# Finding the biaxial strain in the (0001) plane that gives Ta2Se3S (R3m) a chosen density

The aim is to find the biaxial strain in the (0001) plane at which Ta2Se3S (R3m) has a density of 8.679 g/cm³, to within 0.040 g/cm³. Each trial setting is calculated with PBE+D3(BJ) using VASP. Runs are available at -3, -1.5, 0, +1.5 and +3 % and at no other settings.

At 0 %, the starting point, the calculation yields 8.456 g/cm³. The value obtained so far is too low. Since stretching a crystal usually lowers its density, the next run uses −1.5 %, which gives 8.669 g/cm³. With this result inside the tolerance, we stop after two runs.